## Finding the biaxial strain in the (001) plane that gives WMoO6 (P4cc) a chosen minimum direct gap

We want to find the biaxial strain in the (001) plane at which WMoO6 (P4cc) has a minimum direct gap of 0.767 eV, within 0.010 eV. To find it, we use calculations with PBEsol, carried out in VASP. Calculations are available only at the following settings: -1, -0.5, 0, +0.5 and +1 %.

The first run, at 0 %, gives 0.810 eV. The value is too high. Since one run cannot tell us in which direction to move, we try a second setting, −0.5 %, and obtain 0.853 eV. If we draw a straight line through the last two results, it meets the target near +0.50 %. We run at +0.5 %, the closest setting available, and obtain 0.763 eV. The search therefore ends after three runs, since the result is within the tolerance.